Which strain along [100] under uniaxial stress brings the volume per atom of Ti4NbN5 (C2/m) to 9.89 Å³ within 0.01 Å³? Runs with PBE in VASP 6.6.1 answer this. The available settings are -2, -1, 0, +1 and +2 %. No other settings can be run.

A first calculation at 0 % returns 9.84 Å³. So far the result is too low. We know that stretching a crystal usually gives it more volume. This points to +1 %, which gives 9.89 Å³. The run at +1 % gives 9.89 Å³, which meets the target of 9.89 Å³. In all, two runs were needed.